We want the pressure at which Hf2TiPb3O9 (P4/mmm) has a mean nearest-neighbour distance of 2.1576 Å, give or take 0.0020 Å. I used PBE in CP2K 2026.2 to find it. I can only run it at 0, 4, 8 and 12 GPa.

I started at 0 GPa. That gives 2.1873 Å. Right now the value is too high. Since pressure usually brings the atoms closer together, I moved to 8 GPa. The value there is 2.1573 Å. This one is within the tolerance. The search is finished. By interpolation between the runs, 2.1576 Å falls at about 7.92 GPa.